## Reaching a target lattice parameter a in LiBi (P4/mmm) by varying the share of Li replaced by Zn

Which share of Li replaced by Zn gives LiBi (P4/mmm) a lattice parameter a of 3.324 Å, within 0.001 Å? We find out by calculation with PET-OMAD-S in UPET. Runs are available only at 0, 6.25, 12.5 and 25 %.

First run: at 0 %, the result is 3.319 Å. The first run used an extreme setting. Its value is too low. Only settings on one side remain. The next run uses 12.5 %. It gives 3.328 Å. Fitting a straight line to the last two runs gives about 6.9 %. So the next run is at 6.25 %. It gives 3.324 Å. The target was 3.324 Å. This result lies within the tolerance, so we stop after three runs.